### How the strain along [111] under uniaxial stress can be chosen to give KCl (CsCl type) a set uniaxial stress

Our aim is to find the strain along [111] under uniaxial stress at which KCl (CsCl type) has a uniaxial stress of 0.189 GPa, within 0.050 GPa. To this end we carry out a series of PET-MAD-S 1.6+D3(BJ) calculations in UPET. The only settings at which we can run the calculation are -2, -1, +1 and +2 %.

Starting at −1 %, we obtain −0.283 GPa. To correct a value that is too low, we use the fact that more stretching needs more tensile stress. It points to +1 % as the next setting, for which we find 0.208 GPa. This meets the target of 0.189 GPa within the tolerance, which brings the search to an end. To reach exactly 0.189 GPa, interpolation between the runs indicates a setting of about +0.92 %.